# Dependence of the density of LiNbO2 (P6_3/mmc) on biaxial strain in the (0001) plane

The biaxial strain in the (0001) plane is varied until the calculated density of LiNbO2 (P6_3/mmc) comes within 0.010 g/cm³ of 5.649 g/cm³. All runs use PET-MAD-S 1.6 in UPET. The admissible settings for a run are limited to -1.5, -0.75, 0, +0.75 and +1.5 %.

A first calculation at 0 % gives a value of 5.726 g/cm³. At this stage the result was too high. It is known that stretching a crystal usually lowers its density. Accordingly, the search moved to +1.5 %, where the calculated value was 5.582 g/cm³. Drawing a straight line through the two latest results gives about +0.80 % for the target. The run is made at +0.75 %, the nearest available setting, and yields 5.654 g/cm³. This satisfies the tolerance. In total the search comprised three runs.